Target: an electron affinity of 2.15 eV for YScInN3 (P3m1), within 0.02 eV. The thickness of a film with (11-20) faces is varied, and each run is calculated with revPBE in SIESTA 5.4.2. The underlying structures come from a prior relaxation with PBE. Results can be obtained for 5, 6.7, 8.4 and 10.1 Å, but not for intermediate or other settings.

We start at 6.7 Å and obtain 2.39 eV.

The value is too high. With a single run the direction is unclear, so a second run is made at 10.1 Å. It gives 2.15 eV. This lies within the tolerance, and the search is complete.